I want to find which of 10 crystals that contain beryllium has a volume per atom of 15.9 Å³, within 0.9 Å³. I calculate the volume per atom one candidate at a time with PW91 in SIESTA.

For each candidate the table gives the known mean atomic mass.

```
candidate      structure  mean atomic mass (u)
La2BeAs2Te         P-6m2                  94.0
Be12Ni            I4/mmm                  12.8
Y2BeAs2Te          P-6m2                  77.4
Be2HgSeS2           Imm2                  60.3
BeCd2HgSe4            Pm                  93.8
ZnBe2Cd4HgSe8         Cm                  85.3
Be12Pt            I4/mmm                  23.3
Be4CdS5              R3m                  30.9
BeSiN2             P-6m2                  16.3
BeO             wurtzite                  12.5
```

For crystals that contain beryllium, earlier results suggest that the volume per atom is mostly larger when the mean atomic mass is higher. I pick the next candidate with this in mind.

1. My first calculation is for Y2BeAs2Te. The result is 29.6 Å³.
2. Too high, so I move to a lower mean atomic mass and pick Be4CdS5 (30.9 u). The result is 16.4 Å³.

I stopped here, since this crystal fits the target of 15.9 Å³.